Finding the biaxial strain in the (001) plane that sets the density of Na2LiCo3O6 (C2/m)

Question: at which biaxial strain in the (001) plane does the density of Na2LiCo3O6 (C2/m) reach 4.940 g/cm³, within 0.020 g/cm³? We answer this with PET-OMat-S calculations in UPET. Runs are only possible at -3, -1.5, 0, +1.5 and +3 %.

At 0 %, the first calculation gives 4.897 g/cm³.
So far the result is too low. From physics, stretching a crystal usually lowers its density. The next setting is chosen on the side this points to. -3 % gives 5.066 g/cm³.
The runs at -3 % and 0 % lie on either side of the target. A run at -1.5 %, between them, gives 4.979 g/cm³.
None of the available settings hits the target of 4.940 g/cm³. It sits between the results for the adjacent settings -1.5 % and 0 %. Both are outside the tolerance. Of the two, -1.5 % is closer, with 4.979 g/cm³. Linear interpolation reaches the target at about -0.8 %.